The mean nearest-neighbour distance of Bi3SbTe6 (single layer) should reach 3.085 Å, within 0.001 Å. The strain along a shortest lattice vector under uniaxial stress needed for this is found from PBE calculations in GPAW. Calculations are available only at the following settings: -2.4, -1.2, 0, +1.2 and +2.4 %.

A first run is made at -1.2 %. It gives 3.075 Å.

The value so far is too low. Since stretching a crystal usually moves its atoms apart, the next run uses 0 %, which gives 3.078 Å.

Drawing a straight line through the last two results puts the target near +2.8 %. At +2.4 %, the nearest setting, the value is 3.084 Å.

This is within the tolerance, which ends the search after three runs.